Matching a required mean nearest-neighbour distance within crystals of space group Pmmn

Among 9 crystals of space group Pmmn, one with a mean nearest-neighbour distance of 2.642 Å (tolerance 0.030 Å) is sought. The mean nearest-neighbour distance is calculated candidate by candidate using PBEsol in VASP 6.6.1. The mean atomic mass of each candidate is already known and is listed below.

| candidate | mean atomic mass (u) |
|---|---|
| SrCa | 64 |
| TaPt3 | 192 |
| MgCu2O3 | 33 |
| PtRu5 | 117 |
| ScTaC2 | 62 |
| Cu3Sb | 78 |
| MgZnO2 | 30 |
| Cu2SnBi | 114 |
| Au3Pd | 174 |

For crystals of space group Pmmn, previous results suggest that the mean nearest-neighbour distance is mostly larger when the mean atomic mass is higher, and the candidates are chosen with this in mind. The first calculation, for MgZnO2, gives a mean nearest-neighbour distance of 2.105 Å. Since this lies below the target, the next candidate is Cu3Sb, with a higher mean atomic mass of 78 u. It gives 2.593 Å. As the result is too low, the search moves to a higher mean atomic mass, choosing PtRu5 (117 u). This gives 2.617 Å. This is the crystal that matches 2.642 Å, so the search finishes here.